Among 12 crystals that contain germanium, we looked for one with a longitudinal speed of sound of 6.399 km/s, within 0.100 km/s. The longitudinal speed of sound was calculated with PET-OMat-S in UPET, candidate by candidate.

Earlier calculations gave the mean nearest-neighbour distance of each candidate. The table lists them.

| candidate | structure | mean nearest-neighbour distance (Å) |
|---|---|---|
| Ti3GeO8 | C2 | 1.7896 |
| Co6Pt2SiGe3 | P3m1 | 2.3910 |
| Hf2Co4Si3Ge | Amm2 | 2.3628 |
| MgZn3Ge2Sn2N8 | P1 | 1.9714 |
| Fe6SiGe2 | P-62m | 2.3774 |
| ZrWSi2Ge2 | Amm2 | 2.7423 |
| Ge6Te2Se3S | C2/m | 2.7603 |
| Ti2TaNi3Ge3 | Amm2 | 2.4716 |
| Al3Ni4Ge | Im-3m | 2.5055 |
| MoSiGe | Fdd2 | 2.5772 |
| WGeO5 | Amm2 | 1.8879 |
| LaCd2Ge2 | P-3m1 | 2.8297 |

For crystals that contain germanium, earlier data linked mean nearest-neighbour distance and longitudinal speed of sound. A larger mean nearest-neighbour distance mostly came with a lower longitudinal speed of sound. That guided which candidate we tried.

A first calculation on LaCd2Ge2 gave a longitudinal speed of sound of 3.458 km/s. The result was below the target. We chose MgZn3Ge2Sn2N8, whose mean nearest-neighbour distance was smaller at 1.9714 Å. It gave 6.409 km/s. This was the one. It met the target of 6.399 km/s, and the search ended after two runs.